The aim is to identify, among 9 crystals that contain tantalum, one with a density of 12.48 g/cm³ within 0.30 g/cm³. The candidates are calculated one after the other with r2SCAN in VASP 6.6.1.

The mean atomic mass of each candidate is already known and is listed in the table below.

| candidate | mean atomic mass (u) |
|---|---|
| Ta3NbN4 (C2/c) | 86 |
| HfTa3C2 (C2/m) | 124 |
| LuYTaNbO8 (P2) | 55 |
| Ta2VN3 (R32) | 76 |
| MgTaVO6 (Cm) | 39 |
| Sr2TaAlO6 (P4/mmm) | 48 |
| Ta3VO10 (P1) | 54 |
| TaTe4 (P4/mcc) | 138 |
| TiTa2Nb3N6 (P3m1) | 64 |

Among crystals that contain tantalum, earlier results indicate that the density is mostly higher where the mean atomic mass is higher. The candidates are selected with this in mind. For the first candidate, TiTa2Nb3N6, the calculation gives 10.02 g/cm³. Since the value falls short of the target, a candidate with a higher mean atomic mass is chosen, namely Ta3NbN4 (86 u). The calculation yields 13.48 g/cm³. A straight line through the last two results places the target at a mean atomic mass of about 80 u. Of the candidates left, Ta2VN3 comes nearest, with 76 u, and it gives 12.42 g/cm³. This crystal meets the target of 12.48 g/cm³ within the tolerance and is thus the one that was sought. The search required three runs.